PBE+D3(BJ) calculations in VASP locate the pressure that gives AgAuBr2 (P3m1) a lattice parameter a of 4.21 Å, within 0.01 Å. The setup permits calculations at 0, 0.5, 1, 1.5 and 2 GPa and at no other settings.

The first run, at 1.5 GPa, gives 4.13 Å. The current result is too low, and pressure usually shortens the lattice parameters. The search therefore tries 0.5 GPa next and obtains 4.18 Å.

A straight line through the last two runs reaches the target at about -0.10 GPa. The nearest available setting is 0 GPa, which gives 4.21 Å. The result lies within the tolerance, which ends the search after three runs.